**Finding a wanted longitudinal speed of sound among crystals of four elements**

Which of 13 crystals of four elements has a longitudinal speed of sound of 4.1 km/s, within 0.2 km/s? Each candidate is calculated in turn. The calculations use PBEsol in VASP 6.6.1.

The mean atomic mass needs no calculation here. The known values are listed below.

| candidate | structure | mean atomic mass (u) |
|---|---|---|
| AlGaB2N4 | P-42m | 22 |
| BaSrBiCl | P4/mmm | 117 |
| LiSiBSe4 | I-4 | 52 |
| Ba2NbFeO6 | Fm-3m | 52 |
| In2CuSbS2 | I-4m2 | 80 |
| TiPtRuSi2 | I-4m2 | 80 |
| Al5GaAs3P3 | P3m1 | 44 |
| Li3NbTe2S2 | Cmm2 | 54 |
| Al2Ga2PN3 | Pm | 33 |
| TaNb2CN2 | P3m1 | 68 |
| Al6Sb3As2P | Pmm2 | 59 |
| InBAsN | R3m | 54 |
| YScP2O8 | I-4m2 | 27 |

The candidates are crystals of four elements. For such crystals of four elements, earlier results link a higher mean atomic mass with a lower longitudinal speed of sound in most cases. The choice relies on this link.

The opening candidate is Al6Sb3As2P, with a result of 5.3 km/s. The result is above the target. So a crystal with a higher mean atomic mass comes next: In2CuSbS2, at 80 u. It yields 4.0 km/s. That is the crystal looked for. No further candidates are needed.